# The biaxial strain in the (110) plane at which Ru2SnPb3O9 (P4/mmm) attains a prescribed mean nearest-neighbour distance

We search for the biaxial strain in the (110) plane that gives Ru2SnPb3O9 (P4/mmm) a mean nearest-neighbour distance of 2.1787 Å within 0.0003 Å. The mean nearest-neighbour distance is calculated with SevenNet-0 in SevenNet 0.13.0. Only the settings 0, +0.5, +1 and +1.5 % are available for calculation.

The first run, at +1.5 %, gives 2.1794 Å. The search has so far given a value that is too high. We used the fact that stretching a crystal usually moves its atoms apart to choose the next setting. That setting is +1 %. The result is 2.1787 Å. This result matches the target of 2.1787 Å within the tolerance. The search ends here, after two runs.